We ask at which biaxial strain in the (001) plane the minimum direct gap of TiO2 (I4_1/amd) reaches 2.36 eV, within 0.01 eV. We answer this with PBEsol calculations in GPAW. Calculations are available only at -1.2, 0, +1.2 and +2.4 %.

We start at 0 %. This gives 2.43 eV.

This is above the target. We probe a second setting, +2.4 %, to find the trend. The result is 2.31 eV.

A linear estimate places the target near +1.4 %. The closest available setting is +1.2 %. The run gives 2.36 eV.

With this result inside the tolerance, the search stops.

The full sequence of runs is summarized below.

| strain (%) | minimum direct gap (eV) |
|---|---|
| 0 | 2.43 |
| 2.4 | 2.31 |
| 1.2 | 2.36 |